Search over biaxial strain in the (001) plane for a prescribed in-plane stress of Cu4HN (P-43m)

The biaxial strain in the (001) plane is varied until the in-plane stress of Cu4HN (P-43m) equals 0.844 GPa to within 0.100 GPa. Each run is a calculation with PBEsol in VASP 6.6.1. Calculations are available only at the following settings: -2.4, -1.2, +1.2 and +2.4 %.

A first calculation is carried out at +1.2 %. It gives 0.595 GPa.

At this stage the result is too low. It is known that more stretching needs more tensile stress. The search therefore moves to +2.4 %, where the calculated value is 1.218 GPa. The workflow reports no setting within the tolerance. The target of 0.844 GPa falls between the results for the adjacent settings +1.2 % and +2.4 %. The smaller deviation occurs at +1.2 %, which gives 0.595 GPa, and a straight-line interpolation between the two results reaches the target at about +1.7 %.